# Dependence of the in-plane stress of MnCuAs (P4/nmm) on biaxial strain in the (001) plane

A search was made for the biaxial strain in the (001) plane that brought the in-plane stress of MnCuAs (P4/nmm) to -4.59 GPa, within 0.40 GPa, using calculations with PBE in VASP. The calculations were restricted to -3, -1.5, +1.5 and +3 %, and no other settings were available.

The initial setting was -1.5 %, for which -1.99 GPa was obtained.

The current value was too high, and because more stretching needs more tensile stress, the search turned to the side this implied. At -3 % the result was -4.46 GPa. As this was within the tolerance, the search stopped at that point.